In search of the right pressure: the band gap of Li2TaNbO6 (R-3)

For Li2TaNbO6 (R-3), I searched for the pressure that sets its band gap to 4.908 eV, within 0.006 eV, using HSE06@PBE in GPAW 26.7.0. The geometries were relaxed beforehand, using PBEsol. I could only run the calculations at 0, 2, 4 and 6 GPa, so the answer has to come from those settings.

I began with 0 GPa, which gives 4.818 eV. Because I had started at an extreme setting and fallen short, there was only one direction left to go. I moved to 2 GPa and obtained 4.863 eV.

By a straight line through the last two points, the target should lie around 4.0 GPa. At 4 GPa, the nearest setting, the result is 4.904 eV. This falls within the tolerance, and I stopped there.